In this example we had 8 crystals that contain scandium and wanted to find one with a band gap of 1.303 eV, within 0.020 eV. We calculated the band gap with HSE06 in VASP, one candidate at a time. All structures had been relaxed with rVV10 before we ran the calculations described here.

To guide the search, we used the mean atomic mass, which was already known for all candidates. The table below gives it.

```
candidate    structure  mean atomic mass (u)
Sc2Ge2S5         P-3m1                  43.9
ScGe2SbSe5        P3m1                  78.5
ScGe2SbTe5        P3m1                 105.6
Sc2Ge2Se3S2      P-3m1                  59.6
ScBiSb2Te6          Cm                 126.3
Sc2Ge2Te5        P-3m1                  97.0
Sc2Ge2SeS4        P3m1                  49.2
Sc2Ge2Se5        P-3m1                  70.0
```

Among crystals that contain scandium, a higher mean atomic mass had mostly gone together with a smaller band gap in earlier results. This pattern helped us decide which candidate to try. Our first calculation was for Sc2Ge2Se5, which gave 1.270 eV. The last value was too low, so we looked for a lower mean atomic mass. With 59.6 u, Sc2Ge2Se3S2 fit, and it gave 1.291 eV. Its result fell within the tolerance of the target, and we ended the search after two runs.